The aim is to find, among 15 films that contain zinc, one with an ionisation energy of 6.463 eV, within 0.090 eV. Candidates are calculated one after the other with PBEsol in SIESTA 5.4.2. The geometries had been relaxed with r2SCAN before the present calculations. The table lists the band gap of every candidate, taken from earlier calculations.

```
candidate	crystal structure	film	band gap (eV)
Mg4ZnO5(100)	C2/m	4.3 Å	0.471
MgZn4SeS4(11-20)	R3m	3.9 Å	3.159
Na2HfZnO4(010)	C2/m	7.8 Å	1.720
ZnPbO2(010)	P2_1/m	5.5 Å	2.476
ZnS(11-20)	wurtzite	3.8 Å	3.689
MgZn4O5(110)	I4/mmm	6.4 Å	1.323
Zn5TeSeS3(010)	Imm2	3.9 Å	2.230
LuZnCuAs2(11-20)	P3m1	4.0 Å	1.293
ZnSb(001)	Pbca	8.1 Å	0.652
BaZnF4(010)	Cmc2_1	14.6 Å	4.894
Mg5ZnO6(100)	C2/m	6.3 Å	3.306
ZnHg2Te3(010)	Imm2	13.3 Å	0.882
Zn4HgTe5(11-20)	R3m	8.7 Å	1.653
Zn2CdHg2Te5(010)	Imm2	8.9 Å	1.222
MgZnO2(11-20)	R3m	6.5 Å	2.180
```

For films that contain zinc, earlier results link a larger band gap to a higher ionisation energy in most cases. Candidates are chosen with this in mind.

1. For Mg5ZnO6(100), the first candidate, the ionisation energy is 4.950 eV.
2. The value is too low. The candidate BaZnF4(010) has a larger band gap, 4.894 eV, and its result is 7.153 eV.
3. The result exceeds the target. Next comes ZnS(11-20), whose band gap is smaller at 3.689 eV. Result: 6.441 eV.

With 6.441 eV, ZnS(11-20) meets the target. The search ends after three runs.